Which of the crystals that contain chromium has the wanted density

The question is which of 11 crystals that contain chromium reaches a density of 3.3 g/cm³ within 0.1 g/cm³. Each candidate gets its own rev-vdW-DF2 calculation in VASP.

The mean atomic mass is already known for every candidate and is listed below.

| candidate | structure | mean atomic mass (u) |
|---|---|---|
| NbCrAs2Cl2 | P-6m2 | 60.94 |
| CrRuBr3Cl3 | R3 | 62.39 |
| CrFeCl4 | Cm | 41.61 |
| Zn2CrSe4 | P-42m | 71.23 |
| TaCrAs2Cl2 | P-6m2 | 75.61 |
| CrNiAs2Se6 | C2 | 73.44 |
| CrPtSe4 | P-3m1 | 93.83 |
| VCrAs2Cl2 | P-6m2 | 53.95 |
| CrFeSe2 | P-4m2 | 66.45 |
| CrPCl | P-6m2 | 39.47 |
| CrGeTe3 | R-3 | 101.49 |

In earlier results for crystals that contain chromium, the mean atomic mass and the density mostly rise together, with a higher mean atomic mass usually meaning a higher density. This guides my choice.

Starting with CrNiAs2Se6, I obtain a density of 5.5 g/cm³.

Too high, so I move to a lower mean atomic mass and pick CrFeCl4 (41.61 u). The result is 3.3 g/cm³.

This is the crystal I was looking for.